### Lithium vacancies: looking for a chosen defect formation energy

Using r2SCAN in the unnamed code, we go through 13 lithium vacancies one by one, looking for a defect formation energy of 5.9 eV within 0.2 eV.

Below is the outward shift of the neighbours of each candidate, as found in earlier calculations.

| candidate | crystal structure | defect | mean outward shift of neighbours (Å) |
|---|---|---|---|
| Li5BrCl4 | I4/mmm | Li vacancy (next to 6 Cl), cell of 49 atoms | 0.103 |
| Li2TaNbO6 | R3 | Li vacancy (site 1 of 2), cell of 39 atoms | 0.113 |
| Li | bcc | Li vacancy, cell of 53 atoms | −0.212 |
| Li7Pb2 | Cmmm | Li vacancy (site 1 of 6), cell of 35 atoms | −0.203 |
| LiAlO2 | P4_12_12 | Li vacancy, cell of 31 atoms | 0.127 |
| Li7Mg | P-6m2 | Li vacancy (site 3 of 3), cell of 47 atoms | −0.036 |
| Li3PS4 | I-42m | Li vacancy (site 2 of 2), cell of 31 atoms | −0.115 |
| Li3BiO4 | P2/c | Li vacancy (site 2 of 3), cell of 31 atoms | 0.114 |
| LiRuBi2O6 | P2_1/c | Li vacancy, cell of 39 atoms | 0.087 |
| NaLiNb2O6 | R3 | Li vacancy, cell of 39 atoms | 0.116 |
| LiHg3 | P6_3/mmc | Li vacancy, +1.2% biaxial strain in the (0001) plane, cell of 23 atoms | −0.034 |
| Li2NiO2 | Immm | Li vacancy, cell of 44 atoms | 0.112 |
| NaLiTaNbO6 | R3 | Li vacancy, cell of 39 atoms | 0.090 |

Earlier results for lithium vacancies show that those with a larger outward shift of the neighbours mostly have a higher defect formation energy, which helps choose where to look next. To start, we calculate the Li vacancy in NaLiNb2O6 and get 5.4 eV. Too low a value calls for a larger outward shift of the neighbours. The candidate the Li vacancy in LiAlO2, with 0.127 Å, is calculated next and gives 5.7 eV. This crystal meets the requirement, which finishes the search after two runs.